Searching among crystals of space group I4/mmm that contain oxygen for a crystal with a chosen density

Which of 10 crystals of space group I4/mmm that contain oxygen has a density of 7.7 g/cm³, to within 0.2 g/cm³? The density is calculated for one candidate after another with PBE in VASP.

Known values of mean atomic mass for the candidates are collected below.

| candidate | mean atomic mass (u) |
|---|---|
| Sr2FeO4 | 42 |
| ZnCd4O5 | 60 |
| Gd2TeO2 | 95 |
| Rb2NiO2 | 52 |
| Ba2SrHf4PbO12 | 74 |
| Ca4As2O | 47 |
| Sr3Ti2O7 | 39 |
| Sr4Bi2O | 112 |
| Na2NiO2 | 27 |
| K2NiO2 | 34 |

In earlier results for crystals of space group I4/mmm that contain oxygen, mean atomic mass and density mostly rise together: a higher mean atomic mass goes with a higher density. This guides the choice.

1. The search begins with Rb2NiO2, which gives 3.7 g/cm³.
2. The value lies below the target. A candidate with a higher mean atomic mass is needed. Gd2TeO2, at 95 u, gives 7.8 g/cm³.

With this result the crystal that was looked for has been found.